# Searching over the biaxial strain in the (0001) plane for a target mean nearest-neighbour distance in HfVS4 (P-3m1)

We wish to determine the biaxial strain in the (0001) plane that brings the mean nearest-neighbour distance of HfVS4 (P-3m1) to 2.4331 Å, to within 0.0010 Å. The calculations are made in VASP with rev-vdW-DF2. The available settings are limited to -3.6, -2.4, -1.2 and 0 %, and the answer must be sought among these.

Our starting point is 0 %, which gives 2.4580 Å. The value so far is too high. We know that stretching a crystal usually moves its atoms apart, so the next setting to try is −2.4 %. It gives 2.4408 Å. Assuming a straight line through the two most recent points, we expect the target at about −3.5 %. The run at −3.6 %, the nearest available setting, gives 2.4331 Å. The result meets the target of 2.4331 Å within the tolerance, and no further runs are needed.